Among 11 crystals that contain tungsten, the aim was to find one whose density is 10.2 g/cm³, give or take 0.3 g/cm³. Each candidate was calculated in turn with PBE, using VASP.

The mean atomic mass of each candidate, which was already available, is shown in the table that follows.

| candidate | mean atomic mass (u) |
|---|---|
| WSi2 (C2/m) | 80.0 |
| Au2W3 (P6/mmm) | 189.1 |
| CsW3 (Im-3m) | 171.1 |
| K3RuW (P-6m2) | 80.4 |
| Al3WB2 (P4/mmm) | 47.7 |
| CuW (zinc blende) | 123.7 |
| Li2WO3 (P6/mmm) | 41.0 |
| NbWS4 (P-3m1) | 67.5 |
| WCl5 (F-43m) | 60.2 |
| WSb2 (fluorite) | 142.5 |
| WMo4 (Pm-3m) | 113.5 |

I chose candidates with one trend in mind: in earlier results for crystals that contain tungsten, those with a higher mean atomic mass tend to have a higher density. The search began with CsW3, giving 13.4 g/cm³. That is too high, so the next candidate had a lower mean atomic mass: CuW, at 123.7 u. It gave 10.2 g/cm³. So this is the crystal in question, and the search ended after two runs.